Target: a mean nearest-neighbour distance of 2.1264 Å for Sr2Ti3PbO9 (P4/mmm), within 0.0010 Å. Calculations with PBE in VASP 6.6.1 search over biaxial strain in the (001) plane. The search is limited to runs at -1, -0.5, 0, +0.5 and +1 %.

Run one: +0.5 %, with 2.1362 Å. The current value is too high. As stretching a crystal usually moves its atoms apart, the search steps to 0 % and obtains 2.1335 Å.

A linear estimate from the last two runs puts the target near −1.31 %. The closest setting, −1 %, yields 2.1236 Å. A straight line through the last two runs reaches the target at about −0.72 %. The nearest available setting, −0.5 %, gives 2.1294 Å. Between the neighbouring settings −1 % and −0.5 % the result passes 2.1264 Å, yet neither result is within tolerance. Closest: −1 %, with 2.1236 Å. Interpolating linearly gives about −0.76 %.